Which biaxial strain in the (0001) plane gives Cr3Co3Ir2 (P-6m2) a density of 13.51 g/cm³, within 0.02 g/cm³? Calculations with LDA in the unnamed code settle this. We can run the calculations only at -0.8, 0, +0.8 and +1.6 %.

At 0 %, the first calculation yields 13.35 g/cm³.

The current value is too low. Physics tells us that stretching a crystal usually lowers its density. On that basis we pick -0.8 % next and get 13.50 g/cm³. The result falls within the tolerance, and we stop after two runs.